The aim is the strain along [11-20] under uniaxial stress at which Pb2TeS (R-3m) has a volume per atom of 29.249 Å³, to within 0.010 Å³. Calculations use PBEsol in GPAW. The available settings are -1, 0, +1 and +2 %. No other setting can be run.

The search begins at +2 %, with a result of 29.348 Å³. It is known that stretching a crystal usually gives it more volume. Because the current value is too high, the next run used +1 % and obtained 29.253 Å³. Since the result is within the tolerance, the search ends.